### Searching crystals of three elements for a target effective hole mass

This search covered 10 crystals of three elements and sought an effective hole mass of 0.480 mₑ, within 0.020 mₑ. Each candidate was calculated individually with WC using FLEUR MaX-R8.1. Prior to these calculations, the structures were relaxed with r2SCAN.

For each candidate, the band gap had been obtained in earlier calculations. These values are shown below.

| candidate | structure | band gap (eV) |
|---|---|---|
| Ba2AuP | Heusler | 0.58 |
| SrCaS2 | P4/mmm | 2.31 |
| K3TeF | Pm-3m | 2.41 |
| ScInN2 | R3m | 1.19 |
| TaIrSn | half-Heusler | 0.93 |
| NaGaSe2 | R-3m | 0.49 |
| Sc2AlN3 | Immm | 0.41 |
| Cd5HgS6 | P3m1 | 0.54 |
| LaTlS2 | R-3m | 1.96 |
| Mg2TeSe | R-3m | 0.51 |

Previous results on crystals of three elements showed the band gap and the effective hole mass mostly rising together, those with a larger band gap having a larger effective hole mass. This guided the search. The search started with K3TeF and obtained 0.674 mₑ. Since the value exceeded the target, the next candidate was chosen with a smaller band gap. The calculation for LaTlS2 (1.96 eV) yielded 0.423 mₑ. Since the value fell short of the target, the next candidate was chosen with a larger band gap. The calculation for SrCaS2 (2.31 eV) yielded 0.496 mₑ. This crystal was therefore identified as the one sought, and the search ended after three runs.